## Matching a prescribed density within a set of crystals that contain calcium

Which of 11 crystals that contain calcium has a density of 3.08 g/cm³, within 0.10 g/cm³, is settled here by calculating the candidates one after another with PBEsol in GPAW 26.7.0.

Already known for all candidates, the mean atomic mass is collected in the table below.

```
candidate  structure  mean atomic mass (u)
Ca3TaAs2C      P-6m2                  66.1
CaMgScGe2       Cmmm                  50.9
CaN2          I4/mmm                  22.7
Ca2HN          P-3m1                  23.8
Ca2AgSn         Amm2                  76.7
CaRu2PbO6      I-42m                  54.5
CaLiGa         P-6m2                  38.9
Ca2ZrTiO6       P4mm                  31.5
CaBe2P2        P-3m1                  24.0
Ca2HfSnO6       P4mm                  47.3
CsKCa2Sb2       Pmmm                  82.6
```

As earlier results for crystals that contain calcium show, those with a higher mean atomic mass tend to have a higher density, which serves as a guide in choosing candidates. For Ca2HfSnO6, the first candidate, the density comes out as 5.82 g/cm³. With the value too high, CaN2 follows, having a lower mean atomic mass of 22.7 u. It gives 3.04 g/cm³. Since the result is close enough to the target of 3.08 g/cm³, this is the crystal sought, found after two runs.